We want to find the share of Ge replaced by Si at which K3AuGe4 (Pmmn) has a volume per atom of 29.476 Å³, give or take 0.060 Å³. To get there, we run r2SCAN in VASP 6.6.1. The runs are limited to 0, 37.5, 62.5, 75 and 100 %, with nothing in between.

We start at 0 % and get 30.319 Å³. Here the first run already used the outermost setting and landed too high. With only one side left to try, we take 37.5 %, and the result is 29.900 Å³.

A linear estimate based on the last two runs says about 75 %. The nearest setting we have is 75 %, giving 29.500 Å³. This is close enough to 29.476 Å³, within the tolerance, so the search is done after three runs.